# Progress report: strain along [111] under uniaxial stress and the uniaxial stress of ScAl2 (cubic Laves)

The question for ScAl2 (cubic Laves) is at which strain along [111] under uniaxial stress its uniaxial stress reaches 1.1 GPa, within 0.2 GPa. I am answering it with PBEsol calculations in the unnamed plane-wave code. Runs are possible only at -1.5, -0.75, +0.75 and +1.5 %, so the answer has to come from these settings.

I started at -1.5 %, which gives -2.6 GPa. The value so far was too low. Since more stretching needs more tensile stress, I moved to +0.75 %, on the side this points to, and obtained 1.2 GPa. With that, the target of 1.1 GPa is met within the tolerance, after two runs in total.